Using PBEsol in SIESTA, we calculate the minimum direct gap of 16 crystals of space group Pmm2 one at a time until one lies within 0.100 eV of 3.496 eV. Previous calculations provide the volume per atom of each candidate. The table lists them.

```
candidate   volume per atom (Å³)
Sr2TaBiO6                 16.716
AlGaAsP                   21.816
MgCdHg2Te4                34.461
AlGa3P3N                  17.707
ZrTiPb2O6                 13.523
SrCaZr2O6                 14.078
Ba2LaTaO6                 17.718
MgCdHg2S4                 24.714
ZnBeHg2Te4                30.143
ZrTi2Pb3O9                13.275
Zn4PTe2Br                 26.206
AlGaSbP                   24.696
BaHf2PbO6                 14.257
GaInAsP                   24.349
MgCdHg2Se4                28.316
Zr3HfO8                   11.096
```

For crystals of space group Pmm2, earlier results link a larger volume per atom to a smaller minimum direct gap in most cases. The choice of candidates follows this rule.

1. First we calculate ZnBeHg2Te4: the minimum direct gap is 0.559 eV.
2. We need a higher value and therefore a smaller volume per atom. The next candidate, BaHf2PbO6 (14.257 Å³), yields 3.557 eV.

This is the crystal the search was looking for.